**Finding the strain along [001] under uniaxial stress that gives SiGe5N8 (Pm) a target volume per atom**

The question here is at which strain along [001] under uniaxial stress the volume per atom of SiGe5N8 (Pm) reaches 12.37 Å³, within 0.01 Å³, and we answer it with PBE calculations in VASP. Only the settings -2, -1, 0, +1 and +2 % are available for runs, so the search is limited to these.

The first run, at 0 %, gives 12.33 Å³. Our current value is too low. Physics points the way here: stretching a crystal usually gives it more volume. Following that, we moved to +2 % and obtained 12.43 Å³. The linear estimate from the last two runs is about +0.8 %. The closest setting we can use is +1 %, which yields 12.38 Å³. That is close enough to the target of 12.37 Å³, and no further runs are needed.